Adjusting the strain along [110] under uniaxial stress to set the volume per atom of CsRbClF (P4mm)

We sought the strain along [110] under uniaxial stress at which the volume per atom of CsRbClF (P4mm) reaches 35.711 Å³, within 0.020 Å³, using SevenNet-l3i5 calculations in SevenNet. Runs can be carried out only at 0, +0.5, +1 and +1.5 %, with no intermediate settings.

The first run, at +1.5 %, gives 35.915 Å³. With the current value too high, the choice of the next setting follows from the fact that stretching a crystal usually gives it more volume. Accordingly, +0.5 % is calculated next and yields 35.709 Å³.

Since this is within the tolerance, the search is complete after two runs. Interpolated between the runs, the setting giving precisely 35.711 Å³ lies at about +0.510 %.